# Searching over the pressure to reach a target mean nearest-neighbour distance for W2N3 (P6_3/mmc)

In this example we wanted to know at which pressure the mean nearest-neighbour distance of W2N3 (P6_3/mmc) reached 2.0433 Å, within 0.0004 Å. We answered this with r2SCAN+D3(BJ) calculations in the unnamed plane-wave code. We could only run calculations at 0, 1.5, 3, 4.5 and 6 GPa, so we limited the search to these settings.

The first run, at 0 GPa, gave 2.0446 Å.

We were too high at this stage. Since pressure usually brings the atoms closer together, we moved to 1.5 GPa, on the side that should correct this. That run gave 2.0424 Å.

The results for 0 GPa and 1.5 GPa lay on either side of the target of 2.0433 Å, but each was outside the tolerance. Because 0 GPa and 1.5 GPa were adjacent settings, the search stopped here. The nearest result came from 1.5 GPa, at 2.0424 Å. Interpolating linearly, we found that the target would be met at about 0.9 GPa.